This section records a search for the pressure at which the change in volume per atom of Ti2CN (P4/mmm) equals −1.48 % to within 0.10 %. All runs used SevenNet-0 in SevenNet. My runs can be set up at 2, 4, 6 and 8 GPa and nowhere else.

My first run was at 6 GPa, and the result is −2.13 %.
The value is too low. With a single run the direction is not yet clear, so I tried 8 GPa next, which gives −2.80 %.
Taking the last two runs and joining them by a straight line gives about 4.1 GPa for the target. Running 4 GPa, the closest available, gives −1.45 %.
This is within the tolerance, so I ended the search here.